At which pressure does the band gap of Y8Te3SO8 (P4/mmm) reach 1.080 eV, within 0.005 eV? Calculations with PBE in CP2K are used to find out. The structures used here had been relaxed beforehand with a different method, PBEsol. The available settings are limited to 0, 2, 4 and 8 GPa.

Run one is at 0 GPa and comes out at 1.064 eV. Run one used an extreme setting, and its value was too low. That leaves settings on one side only, and 4 GPa comes next, giving 1.118 eV. By a linear estimate from the last two points, the target sits at about 1.2 GPa. The run at 2 GPa, the closest available, gives 1.091 eV. The search ends without a match. The target of 1.080 eV falls between the results for the neighbouring settings 0 GPa and 2 GPa, and both miss the tolerance. 2 GPa comes closest with 1.091 eV. Interpolating linearly puts the target at roughly 1.2 GPa.